Finding the share of F replaced by Br at which NaF (rock salt) reaches the wanted volume per atom

This report tracks a search for the share of F replaced by Br that brings the volume per atom of NaF (rock salt) to 27.3 Å³ within 0.7 Å³, using vdW-DF-cx in SIESTA 5.4.2. The available settings are limited to 0, 25, 50, 75 and 100 %.

The first result, at 25 %, is 17.8 Å³. The value is too low. With one run the direction is unknown, so we try 50 %, which gives 21.5 Å³. By a straight line through the last two points, the target lies near 89 %. At 100 %, the closest available, the result is 27.0 Å³. The target, 27.3 Å³, is met within tolerance. Search complete.